Among 9 crystals that contain oxygen, a crystal with a static permittivity of 12.22 (tolerance 0.20) is sought. Each candidate is calculated separately with PBEsol+D3(BJ) in the unnamed plane-wave code.

The band gap of each candidate, known from earlier calculations, is listed below.

```
candidate          band gap (eV)
MgO2 (Pa-3)                  4.0
Mg2ZnO3 (P-3m1)              3.2
Mg2TiO4 (spinel)             4.6
AlCuO2 (P6_3/mmc)            2.0
AlAgO2 (P6_3/mmc)            1.6
ScAl2Ag3O6 (C2/m)            1.7
Mg2SnO4 (spinel)             2.1
Mg2SiO4 (spinel)             5.1
TiO2 (I4_1/amd)              2.1
```

Among crystals that contain oxygen, a larger band gap has mostly gone with a lower static permittivity in earlier results. The next candidate is chosen on this basis.

1. Starting with AlCuO2, the calculation yields a static permittivity of 9.62.
2. Below target. Selecting a smaller band gap: ScAl2Ag3O6, band gap 1.7 eV, result 12.09.

The value lies within the tolerance around the target of 12.22, so this crystal is the one sought.